The aim is to find the biaxial strain in the (010) plane at which AlGa3O6 (Cm) has a volume per atom of 10.09 Å³, to within 0.01 Å³. Runs are made with PBEsol in VASP. The calculations are limited to -1.5, -1, -0.5 and 0 %, and no other settings are possible.

We start at 0 % and obtain 10.23 Å³. The value so far is too high. Since stretching a crystal usually gives it more volume, the next setting should lie on the side that corrects this, so the next run uses −0.5 %. It gives 10.16 Å³.

A straight line through the last two runs reaches the target at about −1.00 %. The nearest available setting is −1 %, which gives 10.09 Å³. With this, the target 10.09 Å³ is met within the tolerance. The search is complete.